The aim is to find, among 11 crystals of four elements, a crystal whose minimum direct gap is 4.747 eV within 0.200 eV. We use PBE0 in the unnamed code and calculate one candidate at a time. Before these calculations, all structures had been relaxed with r2SCAN. We already know the mean atomic mass of all candidates. It is listed here.

| candidate | mean atomic mass (u) |
|---|---|
| Sr2LiReO6 (Fm-3m) | 46.44 |
| Sc2TaVO8 (I-4) | 37.48 |
| Ba4Zr3HfO12 (P4/mmm) | 59.67 |
| Li4HfCO6 (C2) | 26.19 |
| In2Cu2SeS3 (C2) | 66.49 |
| Ba4Zr3SnO12 (P4/mmm) | 56.68 |
| Zn2SiGeSb4 (I-4) | 89.81 |
| Zn2BeSe2S (P3m1) | 54.96 |
| In2Au2SeS3 (C2) | 99.84 |
| Sc2NbSbO8 (Cm) | 36.05 |
| GaInCu2Se4 (I-4) | 78.44 |

Earlier results for crystals of four elements show that those with a higher mean atomic mass mostly have a smaller minimum direct gap. This guides the choice of candidates. We start with GaInCu2Se4, which gives 1.683 eV. That falls short. A crystal with a lower mean atomic mass is next, namely Sc2TaVO8 at 37.48 u, giving 4.856 eV. This is the crystal we were after, which ends the search after two runs.